### Pressure needed to reach a target change in volume per atom in Ba2NbBiO6 (P4/mmm)

Using PW91 in SIESTA 5.4.2, we determine at which pressure the change in volume per atom of Ba2NbBiO6 (P4/mmm) comes to −10.318 %, within 0.400 %. For this question, results exist at 4, 8, 12 and 16 GPa only.

The first run, at 8 GPa, gives −6.055 %. This is too high, and with only one run it is not yet clear which way to go. A second run is therefore made at 16 GPa, giving −10.513 %. This meets the target within the tolerance, and the search stops after two runs.